## Memo: minimum direct gap requirement and candidate selection among crystals of space group Cmc2_1

Using GPAW with HSE06@PBE, 8 crystals of space group Cmc2_1 are screened one at a time for a minimum direct gap of 7.24 eV, within 0.20 eV. Structures used here had been relaxed beforehand with LDA. Listed below is the mean atomic mass of each candidate, known in advance.

| candidate | mean atomic mass (u) |
|---|---|
| Ba2InSbSe5 | 101 |
| K2Se3 | 63 |
| LiSi2N3 | 18 |
| Li2SiO3 | 15 |
| Ba2YGaTe5 | 119 |
| LaTaO4 | 64 |
| Si2N2O | 20 |
| MgZn2O3 | 34 |

Within crystals of space group Cmc2_1, the mean atomic mass and the minimum direct gap have tended to move in opposite directions: those with a higher mean atomic mass mostly have a smaller minimum direct gap. This informs the choice. First up is MgZn2O3, at 3.59 eV. With the result too low, the search moves to Li2SiO3, whose mean atomic mass is 15 u, a lower value. It yields 7.67 eV. The next choice follows a straight line through the last two results, which reaches the target at a mean atomic mass near 17 u. Nearest remaining is LiSi2N3 (18 u), with 7.12 eV. Target of 7.24 eV met. This crystal is the one the search was after.